# Finding the biaxial strain in the (001) plane that gives TaN (I4_1md) a chosen effective electron mass

This section searches for the biaxial strain in the (001) plane that brings the effective electron mass of TaN (I4_1md) to 0.44 mₑ, to within 0.01 mₑ, using r2SCAN calculations in VASP. The choice is limited to -2, -1, 0 and +1 %, since these are the only settings at which runs can be made.

The search starts at 0 %, with a result of 0.47 mₑ.

The value is too high, but one run alone does not show the direction. A run at +1 % follows and gives 0.50 mₑ.

A straight line through the last two runs reaches the target at about -1.0 %. The nearest available setting is -1 %, which gives 0.44 mₑ.

The target, 0.44 mₑ, is reached within the tolerance, so the search ends.